The question is which strain along [1-100] under uniaxial stress gives GaAlP2 (P3m1) a volume per atom of 21.01 Å³, with a tolerance of 0.02 Å³. PBE calculations in GPAW settle it. The choice is limited to -1, 0, +1 and +2 %, since calculations are possible at these settings and at no others.

First, 0 %: the run gives 21.12 Å³. It is known that stretching a crystal usually gives it more volume. Because the current value is too high, the next run used -1 % and obtained 21.01 Å³. This is within the tolerance. The search is complete after two runs.